Calculations with PBE in GPAW 26.7.0 are used to determine the share of Sb replaced by Bi at which the band gap of B2SbAs (P-4m2) equals 0.85 eV, within 0.02 eV. Calculations can be carried out at the following settings only: 0, 25, 50, 75 and 100 %.

The first run, at 100 %, gives 0.41 eV. The first run was made at the extreme setting, and the value obtained is too low. Only settings on one side remain, so 75 % is taken next. It gives 0.54 eV. The linear estimate from the last two runs is about 15 %. Since 25 % is the nearest available setting, it is chosen, and it gives 0.77 eV. From a linear estimate based on the last two results, the target should be reached near 8 %. The run is therefore made at 0 %, the closest setting available, and 0.85 eV is obtained. This is within the tolerance, and the search is ended.